Using PBE in VASP, I looked for the thickness of a film with (11-20) faces that brings the work function of TaN (WC type) to 4.447 eV, to within 0.010 eV. I should say that runs are possible at 4.4, 5.9, 7.4 and 8.9 Å and at nothing in between.

At 7.4 Å, the first calculation gave 4.422 eV. This is below the target, but a single run doesn't show which way to move. A second run at 8.9 Å gave 4.448 eV. This result is close enough to 4.447 eV, so no further runs are needed. The search took two runs in total.